Which of 12 crystals of three elements has a density of 4.7 g/cm³, to within 0.3 g/cm³? The density is calculated for one candidate after another with PET-OMat-S in UPET 0.3.1.

The table gives the known mean atomic mass of every candidate.

| candidate | structure | mean atomic mass (u) |
|---|---|---|
| Zr3HfS8 | I-42m | 59 |
| Nb2AsP | Cm | 73 |
| Si3Sn2C | P3m1 | 56 |
| WSO6 | P6/mmm | 39 |
| CoCuAg2 | Pmm2 | 85 |
| MoGeC2 | P3m1 | 48 |
| CdPbS2 | P3m1 | 96 |
| Pd4Pt2Si3 | Amm2 | 100 |
| CuAgIr | P3m1 | 121 |
| NbAsSe4 | Cmmm | 81 |
| Mn3Zn2In | P4/mmm | 68 |
| La2MnSb4 | P-4m2 | 117 |

Guiding the choice is a rule from earlier results for crystals of three elements: a higher mean atomic mass mostly comes with a higher density.

For the first candidate, CuAgIr, the density comes out at 13.8 g/cm³. Since the result is above the target, WSO6 is chosen next for its lower mean atomic mass of 39 u. Its result is 4.9 g/cm³. That matches 4.7 g/cm³ closely enough, so the search stops after two runs.